At which pressure does the minimum direct gap of LaScO3 (P3m1) reach 5.39 eV, within 0.01 eV? We answer this with calculations using HSE06 in Quantum ESPRESSO. The crystal structures themselves come from an earlier relaxation with r2SCAN, a separate method. Only the settings 0, 1.5, 3 and 4.5 GPa can be used for the runs, so we have to pick from this list.

The calculation at 0 GPa comes first and gives 5.30 eV. Here is what we know so far: the first run used the end of the range, and its value is too low. The remaining settings all lie on one side of it. Trying 1.5 GPa next, we get 5.35 eV. If we draw a straight line through the last two results, it hits the target at about 2.7 GPa. We run the nearest available setting, 3 GPa, and get 5.39 eV. That is close enough to the target of 5.39 eV, so the search stops here after three runs.

To sum up, this table shows each run we made, in the same order as in the text.

| pressure (GPa) | minimum direct gap (eV) |
|---|---|
| 0 | 5.30 |
| 1.5 | 5.35 |
| 3 | 5.39 |